## Matching a wanted band gap within a set of crystals of three elements

The task is to find a crystal with a band gap of 6.09 eV, within 0.20 eV. There are 9 crystals of three elements to choose from. We calculate them one by one with HSE03 in VASP. Before these calculations, all structures had been relaxed with r2SCAN.

We start from the mean atomic mass, which is known for all candidates:

\begin{tabular}{lrr}
\hline
candidate & structure & mean atomic mass (u) \\
\hline
ScPO4 & I4\_1/amd & 23.3 \\
In5Sb3P2 & Imm2 & 100.1 \\
Zr2AlB6 & R-3m & 30.5 \\
Ca3WO6 & R-3 & 40.0 \\
ScInO3 & Cm & 41.6 \\
GaAl3As4 & P-43m & 56.3 \\
TiMnO3 & R-3 & 30.2 \\
K2TiCl6 & Fm-3m & 37.6 \\
Al2Ga3As5 & I-4m2 & 63.8 \\
\hline
\end{tabular}

The mean atomic mass helps us here. In earlier results for crystals of three elements, crystals with a higher mean atomic mass mostly had a smaller band gap. The search begins with ScPO4, which gives 6.41 eV. This lies above the target. So we move to a higher mean atomic mass. Zr2AlB6 has 30.5 u and gives 0.00 eV. A linear estimate through the two most recent results gives a mean atomic mass of about 23.7 u. Of the candidates still available, TiMnO3 lies nearest at 30.2 u, and its result is 3.10 eV. The search ends here without a match. From the results so far and the rule behind the search, the wanted crystal should have a mean atomic mass between 23.3 u and 30.2 u. No untried candidate falls in that range. The closest result was that of ScPO4, at 6.41 eV.